Problem: find the strain along [010] under uniaxial stress for which the calculated transverse strain of ZrHf2TiO8 (Pm) lies within 0.040 % of -0.179 %. Method: PET-MAD-S 1.6, in UPET. Only the following settings are available for runs: -1.6, -0.8, +0.8 and +1.6 %.

The run at +1.6 % comes first and gives -0.369 %. Because a crystal that is stretched in one direction usually shrinks across it, a result that is too low points toward +0.8 %. Running at +0.8 %, we obtain -0.188 %. Since this is within the tolerance, the search is finished after two runs.